Finding the thickness of a film with (110) faces that gives TiCo (CsCl type) a chosen mean nearest-neighbour distance

Which thickness of a film with (110) faces gives TiCo (CsCl type) a mean nearest-neighbour distance of 2.5165 Å, within 0.0060 Å? Runs with PBE in the unnamed plane-wave code settle it. The available settings are 4.2, 8.4, 12.7 and 16.9 Å, and no others can be run.

At 4.2 Å the result is 2.3819 Å. Starting at the extreme setting left a value that is too low. Every remaining setting lies on one side. The next run uses 12.7 Å and gives 2.5163 Å. That result is close enough to 2.5165 Å. The search stops after two runs.